### Selecting a crystal by ionisation energy among films with (10-10) faces

Among 9 films with (10-10) faces, a crystal with an ionisation energy of 4.52 eV, within 0.08 eV, is sought. Each ionisation energy comes from a PBE calculation in VASP 6.6.1, done one candidate after another.

For the candidates, earlier calculations provide the band gap listed here.

| candidate | crystal structure | film | band gap (eV) |
|---|---|---|---|
| CdZnS2(10-10) | P6_3mc | 6.9 Å | 1.5 |
| ScInS3(10-10) | P6_3/mmc | 7.2 Å | 1.1 |
| BaLiBi(10-10) | P-62m | 14.5 Å | 0.5 |
| MgCd2O3(10-10) | P-3m1 | 5.6 Å | 0.7 |
| Pb3Te2S(10-10) | P-3m1 | 15.6 Å | 0.6 |
| CaMgS2(10-10) | R-3m | 6.7 Å | 1.8 |
| HfGeO4(10-10) | P6_3mc | 5.2 Å | 1.0 |
| MgTe(10-10) | P6_3mc | 12.0 Å | 1.9 |
| Sc2InN3(10-10) | P-3m1 | 11.2 Å | 0.3 |

Earlier results for films with (10-10) faces show that those with a larger band gap mostly have a higher ionisation energy, and this guides the choice. HfGeO4(10-10) is the first candidate. Its ionisation energy is 5.69 eV. BaLiBi(10-10) follows, as its band gap of 0.5 eV is smaller and the last result was too high. The result is 2.63 eV. A straight line through the last two results puts the target at a band gap of about 0.8 eV. Of those left, MgCd2O3(10-10) comes nearest (0.7 eV), and it gives 5.55 eV. From a linear estimate through the last two results, the target lies near a band gap of 0.6 eV. The closest remaining candidate is Pb3Te2S(10-10), at 0.6 eV, giving 4.54 eV. The search is complete, since this crystal's result is within the tolerance.